Finding the pressure that gives AlRu (CsCl type) a target volume per atom

This page tracks a search for the pressure that brings the volume per atom of AlRu (CsCl type) to 13.24 Å³ within 0.02 Å³, with each run done in Quantum ESPRESSO at the PBE level. The calculations can only be carried out at 0, 2.5, 5 and 7.5 GPa, so the answer has to come from among these settings.

At 2.5 GPa, the first calculation yields 13.39 Å³.

Our current value is too high. Physics points the way here: pressure lowers the volume per atom. Following that, we moved to 5 GPa and obtained 13.24 Å³. With that, the result sits within the tolerance of the target, and the search closes after two runs.